Which of the crystals that contain lead has the wanted volume per atom

Here 12 crystals that contain lead are searched for a volume per atom of 14.853 Å³, within 0.900 Å³. PBE runs in the unnamed code take them one after another. Candidates with their known mean atomic mass:

```
candidate      structure  mean atomic mass (u)
NiPtRh2Pb8          P422                176.43
NaLaTi4Pb2O12      P-42m                 47.99
WPb3BrClO5          Cmcm                 90.98
Ga2PbTe4           I-4m2                122.44
MgPbS2              P3m1                 73.91
YPt2PbP           P4/nmm                143.45
Ti2SnPb3O9        P4/mmm                 65.34
GeSnPb14           P-4m2                193.26
Zn2Pb2Te3Se          R3m                125.87
Ge3Pb              P-4m2                106.27
LaNbAlPbO6         F-43m                 56.20
SnPb4Te2Se3          R3m                143.96
```

Earlier results for crystals that contain lead show that a higher mean atomic mass mostly goes with a larger volume per atom. This guides the choice.

1. A first run on SnPb4Te2Se3 returns a volume per atom of 31.689 Å³.
2. To bring the value down, the next candidate has a lower mean atomic mass: Ti2SnPb3O9 (65.34 u). It returns 13.006 Å³.
3. A straight line through the last two results puts the target at a mean atomic mass of about 73.11 u. Closest among those left is MgPbS2 (73.91 u), which gives 28.898 Å³.

In total, three runs were made. Following the rule that guided the search, the results point to a mean atomic mass between 65.34 u and 73.91 u. No untried candidate has a mean atomic mass there. The closest one was Ti2SnPb3O9, at 13.006 Å³. This ends the search without a match.